For Cu4AgPt (Pm), the biaxial strain in the (001) plane is varied until the calculated volume per atom equals 13.05 Å³ within 0.01 Å³. All runs use PBEsol in VASP. Calculations are available only at the settings -0.5, 0, +0.5 and +1 %.

The initial run is made at 0 % and gives 12.90 Å³. At this stage the value was too low. It is known that stretching a crystal usually gives it more volume. The search therefore turned to +1 %, and the result was 13.05 Å³. That result is within the tolerance, and the search is complete after two runs.